This search looks for the pressure at which the entropy at 298 K of SnAs (rock salt) comes to 41.3 J/(K·mol of atoms), within 0.1 J/(K·mol of atoms). Each run uses PBEsol in VASP 6.6.1. Only the values 0, 1, 2, 3 and 4 GPa can be sampled in the calculations.

A first run at 0 GPa yields 42.6 J/(K·mol of atoms).

Run one used the outermost setting, and the value came out too high. The remaining settings are all on one side. The search moved to 2 GPa. This run gave 41.3 J/(K·mol of atoms).

The value is within the tolerance. No further runs are needed. The search took two runs.